At which strain along [0001] under uniaxial stress does the density of CrBiO3 (R32) come to 8.145 g/cm³, within 0.005 g/cm³? We answer this with PBEsol calculations in the unnamed code. Runs are possible only at -3, -2, -1 and 0 %.

The first result, at 0 %, is 8.117 g/cm³.

It is known that stretching a crystal usually lowers its density. With the value too low, the next setting is −2 %, and it gives 8.178 g/cm³.

The last two runs, joined by a straight line, point to about −0.9 %. The nearest setting available is −1 %, which gives 8.146 g/cm³.

This is close enough to the target, and the search ends after three runs.